This page records a search for the biaxial strain in the (0001) plane that gives Y2MgTe4 (P-6m2) a minimum direct gap of 1.20 eV, within 0.01 eV. All runs were made with PBE in VASP 6.6.1. Runs may be carried out at -1, 0, +1 and +2 %, and at no other settings.

At +1 %, a value of 1.15 eV is found in the first run. The value is too low. Since the direction is not yet known, −1 % is tried next, and 1.09 eV is obtained.

A straight line through the last two runs reaches the target at about +2.7 %. The nearest available setting, +2 %, gives 1.19 eV. The target of 1.20 eV is reached within the tolerance. No further settings were tried.